**Reaching a target density in AlP (wurtzite) by adjusting the biaxial strain in the (0001) plane**

This section asks what biaxial strain in the (0001) plane brings the density of AlP (wurtzite) to 2.42 g/cm³. A tolerance of 0.01 g/cm³ applies, and the calculations use revPBE+D3(BJ) in VASP 6.6.1. The accessible settings are limited to -1, 0, +1 and +2 %.

The first setting tried is +1 %. It gives 2.38 g/cm³. The value so far is too low. It is known that stretching a crystal usually lowers its density. The next run therefore uses 0 %, which gives 2.42 g/cm³. With this value the target is reached within the tolerance. The search is complete.